# Searching among crystals that contain indium for a prescribed mean nearest-neighbour distance

We seek, among 12 crystals that contain indium, a crystal with a mean nearest-neighbour distance of 2.391 Å to within 0.040 Å. Each candidate is calculated in turn with PET-OMat-S, using UPET 0.3.1. Each candidate's mean atomic mass is known beforehand, as the following table shows.

| candidate | mean atomic mass (u) |
|---|---|
| In4Ni (I4/mmm) | 103.6 |
| Al2GaInO6 (Cm) | 33.5 |
| InCuC2O6 (R-3) | 29.8 |
| In3Bi2P (P3m1) | 132.2 |
| AlIn6Sb4P3 (R3m) | 92.6 |
| Al5In3Sb4As2P2 (Cm) | 73.6 |
| AlGa8InSb10 (Pm) | 95.9 |
| Zr4In2BO (P-3m1) | 77.7 |
| KInP2S7 (C2) | 40.0 |
| ZrIn3CN3 (Pm-3m) | 61.2 |
| Al2In2BiSbAs2 (Pmm2) | 95.5 |
| BaIn2Si2 (P4mm) | 84.6 |

For crystals that contain indium, earlier results suggest a simple guide: a higher mean atomic mass usually comes with a larger mean nearest-neighbour distance. The choice of candidates follows this rule. The search starts with AlIn6Sb4P3, and the result is 2.665 Å. This is too high, so a crystal with a lower mean atomic mass comes next: Zr4In2BO, whose mean atomic mass is 77.7 u. It gives 2.533 Å. Taking the last two results as lying on a straight line, one expects the target near a mean atomic mass of 61.7 u. We therefore calculate ZrIn3CN3, whose mean atomic mass of 61.2 u is the closest left, and obtain 2.364 Å. This meets the target 2.391 Å within the tolerance, and the search among the crystals concludes after three runs.